This search targets a strain normal to the plane of 0.778 % (within 0.200 %) for YScInN3 (P3m1), varying the biaxial strain in the (0001) plane. All runs use PBE in the unnamed code. Runs can be performed at -3, -1.5, +1.5 and +3 %, but not at any intermediate setting.

Our first run is at +3 % and gives −1.551 %. The value we have is too low, and a crystal that is stretched in a plane usually gets thinner across it. This places the next run at −1.5 %, which returns 0.786 %. This lies within the tolerance, which completes the search. To hit 0.778 % exactly, interpolation suggests a setting of about −1.48 %.